### A search over biaxial strain in the (0001) plane for a chosen birefringence of Zn2AlInO5 (P6_3/mmc)

This search concerned the biaxial strain in the (0001) plane needed for Zn2AlInO5 (P6_3/mmc) to reach a birefringence of -0.0186, within 0.0010. The birefringence was calculated with r2SCAN, using the unnamed code. Runs could be performed only at -1, 0, +1 and +2 %.

The first value obtained, at 0 %, was -0.0283.

Too low a value had been obtained, and with only one run the direction was unclear. At -1 %, the second run gave -0.0191.

That value was close enough to -0.0186, and no further runs were made. In total the search took two runs.